In this exercise, we look for the biaxial strain in the (010) plane at which TiTaNb2C4 (P2/m) has a mean nearest-neighbour distance of 2.1935 Å, to within 0.0010 Å. The calculations use PET-MAD-S 1.6 in UPET 0.3.1. In this exercise, calculations are limited to -0.8, 0, +0.8 and +1.6 %.

Starting at 0 %, we obtain 2.2069 Å. The current value is too high. We know that stretching a crystal usually moves its atoms apart. That points to -0.8 % as the next setting, and it gives 2.1928 Å. The result is within the tolerance, and the search is finished after two runs. For exactly 2.1935 Å, interpolating between the runs gives a setting of about -0.760 %.